### Screening crystals of space group Imm2 that contain phosphorus by transverse speed of sound

We calculate the transverse speed of sound of 11 crystals of space group Imm2 that contain phosphorus with SevenNet-0 in SevenNet 0.13.0, one candidate at a time, until one comes within 0.040 km/s of 2.543 km/s.

The table below lists the volume per atom of each candidate, taken from earlier calculations.

```
candidate    volume per atom (Å³)
TaNbAsP                    16.997
TaNb5As2P4                 16.811
In3SbAsP                   30.593
In3As2P                    28.343
Sc2Al2GaP5                 22.919
TaNbP2                     16.072
GaIn4As4P                  27.637
Ta3Nb3As2P4                16.778
Al2In3P5                   23.917
Ta3AsP2                    16.604
Al3As2P                    22.565
```

Previous results for crystals of space group Imm2 that contain phosphorus show transverse speed of sound mostly decreasing as volume per atom increases, so the candidates are chosen with that in mind. We start with Al3As2P, which gives 3.396 km/s. We need to come down, so we try In3SbAsP, whose volume per atom of 30.593 Å³ is larger. The calculation gives 1.693 km/s. Going by a straight line through the last two points, the target should sit at a volume per atom of about 26.586 Å³. The best match still available is GaIn4As4P, with 27.637 Å³. Its result is 1.983 km/s. From the last two results, a linear estimate gives a volume per atom of about 21.929 Å³. Sc2Al2GaP5, at 22.919 Å³, is the closest remaining candidate, and the calculation gives 2.515 km/s. Since the value is within the tolerance, this is the crystal the search was meant to find.